### Screening of crystals of two elements for a given mean nearest-neighbour distance

Calculations with rVV10 in the unnamed plane-wave code were used to find which of 8 crystals of two elements has a mean nearest-neighbour distance of 1.95 Å, within 0.03 Å. We calculated one candidate at a time. The following table lists the mean atomic mass, which is known for every candidate.

| candidate | structure | mean atomic mass (u) |
|---|---|---|
| NbF4 | I4/mmm | 34 |
| HfSe2 | CdI2 type | 112 |
| Te2C | R-3c | 89 |
| VS2 | P6_3mc | 38 |
| AlSe | P6_3mc | 53 |
| MnGa4 | Im-3m | 67 |
| SnSe2 | CdI2 type | 92 |
| CF4 | C2/c | 18 |

The search is guided by a trend seen in earlier results for crystals of two elements. In these, a higher mean atomic mass is mostly accompanied by a larger mean nearest-neighbour distance.

The first candidate was HfSe2, with a mean nearest-neighbour distance of 2.71 Å. Since the value was above the target, we chose a crystal with a lower mean atomic mass. The choice was MnGa4, at 67 u, which gave 2.44 Å. With the result above the target, we turned to NbF4, whose mean atomic mass of 34 u is lower. It yielded 1.96 Å. It is therefore the crystal that was looked for. The search required three runs.